We set out to find which biaxial strain in the (010) plane gives TiTaWMo (Cmm2) an in-plane stress of -5.212 GPa, within 0.500 GPa, by calculating with LDA in VASP. The choice is limited, as the calculations can be carried out only at -1.6, -0.8, +0.8 and +1.6 %.

The first run, at -0.8 %, gives -2.622 GPa.

Because more stretching needs more tensile stress, a value that is too high points towards -1.6 %. Running that setting yields -5.317 GPa.

Close enough to the target of -5.212 GPa, that result ends the search.